### Finding the pressure at which Ga3InO6 (Cm) reaches a chosen band gap

Using VASP 6.6.1 with PBE, several runs were made to find the pressure at which Ga3InO6 (Cm) has a band gap of 1.86 eV, allowing a difference of 0.02 eV. Only a fixed set of settings is available for the runs, namely 0, 2.5, 5 and 7.5 GPa.

The value at 0 GPa, the first setting tried, is 1.63 eV. Since the first result was too low and it came from the setting at the very end of the range, the search had to move in the only direction left. This led to 5 GPa, which gave 1.83 eV. This moved in the right direction, but not by enough. A run further on, at 7.5 GPa, gives 1.92 eV. The search ends without a match. The results for 5 GPa and 7.5 GPa bracket the target of 1.86 eV, but both are outside the tolerance, and there is no setting between them. The nearest result is 1.83 eV, from 5 GPa. Drawing a straight line between the two results gives an estimate of about 5.8 GPa for the target.

The following table gathers every run from this section, listed in the order they were made.

| pressure (GPa) | band gap (eV) |
|---|---|
| 0 | 1.63 |
| 5 | 1.83 |
| 7.5 | 1.92 |